# Choice of the biaxial strain in the (001) plane for a given onset of strong absorption of CsPbI3 (Cmcm)

At which biaxial strain in the (001) plane does the onset of strong absorption of CsPbI3 (Cmcm) reach 3.336 eV, within 0.005 eV? We answer this with r2SCAN (shifted to the HSE06 gap) calculations in VASP 6.6.1. Calculations can be done at -0.8, 0, +0.8 and +1.6 % only.

At -0.8 %, the first run gives 3.262 eV. The search started at an end of the range. That result is too low. The remaining settings all lie on one side. We run +0.8 % next and obtain 3.334 eV. The target is met within the tolerance, and the search is complete.